### Locating the strain along [110] under uniaxial stress at which Al3InN4 (Pm-3m) attains a given mean nearest-neighbour distance

At which strain along [110] under uniaxial stress does the mean nearest-neighbour distance of Al3InN4 (Pm-3m) come to 2.116 Å, within 0.002 Å? This was determined from PET-OMat-S calculations performed in UPET. Runs are available at -3, -2, -1 and 0 % and at no other settings.

An initial calculation at 0 % returned 2.140 Å.

The current result was too high, and given that stretching a crystal usually moves its atoms apart, the appropriate next setting was -2 %. This run returned 2.117 Å.

With this value inside the tolerance, the search was concluded.